Runs with rev-vdW-DF2 in VASP determine at which biaxial strain in the (0001) plane the strain normal to the plane of Si2SnPbC2 (P3m1) equals 0.11 %, within 0.02 %. The available runs cover -1.5, -0.75, +0.75 and +1.5 % and no other settings.

Starting at +1.5 %, the calculation gives -0.30 %.
The value so far is too low. Since a crystal that is stretched in a plane usually gets thinner across it, the search moves to -0.75 %, which gives 0.11 %.
The target of 0.11 % is met within the tolerance, so no further run is needed.